Searching crystals of space group P4/mbm for a target maximum zone-centre phonon frequency without LO shift

Among 9 crystals of space group P4/mbm, the question is which has a maximum zone-centre phonon frequency without LO shift of 482 cm⁻¹, within 7 cm⁻¹. To answer it, candidates are calculated in turn with PBEsol in the unnamed plane-wave code.

Earlier calculations give the bulk modulus for every candidate, as listed below.

| candidate | bulk modulus (GPa) |
|---|---|
| Zr2TiSi2 | 146.72 |
| Zr2NbSi2 | 162.55 |
| Th3Al2 | 70.37 |
| Zr2WSi2 | 183.71 |
| TiNb2Si2 | 193.35 |
| Zr2TaSi2 | 168.38 |
| Ti2IrSi2 | 195.28 |
| La2Ni2Sn | 79.35 |
| Ti2MoGe2 | 171.75 |

Within crystals of space group P4/mbm, the maximum zone-centre phonon frequency without LO shift has mostly been higher where the bulk modulus is higher, according to earlier results. This rule, limited to crystals of space group P4/mbm, steers the choice of candidates.

1. The first candidate is Zr2NbSi2, with a maximum zone-centre phonon frequency without LO shift of 441 cm⁻¹.
2. That is too low, so the next candidate has a higher bulk modulus: Zr2WSi2, with 183.71 GPa. It gives 450 cm⁻¹.
3. Since the result lies below the target, we turn to a crystal with a higher bulk modulus. This is Ti2IrSi2, at 195.28 GPa, and it gives 485 cm⁻¹.

This crystal meets the target of 482 cm⁻¹, and the search stops after three runs.